## Finding the strain along [001] under uniaxial stress that gives Cu2ZnSnS4 (I-4) a chosen volume per atom

The strain along [001] under uniaxial stress is varied for Cu2ZnSnS4 (I-4). The aim is a volume per atom of 19.54 Å³, with a tolerance of 0.01 Å³. GPAW 26.7.0 computes each run with PBEsol. The search is limited to the settings 0, +1, +2 and +3 %.

At 0 %, the first run yields 19.50 Å³. The value so far is too low. We know that stretching a crystal usually gives it more volume. The next setting is therefore +1 %. It gives 19.54 Å³. This matches the target of 19.54 Å³ within the tolerance. The search ends after two runs.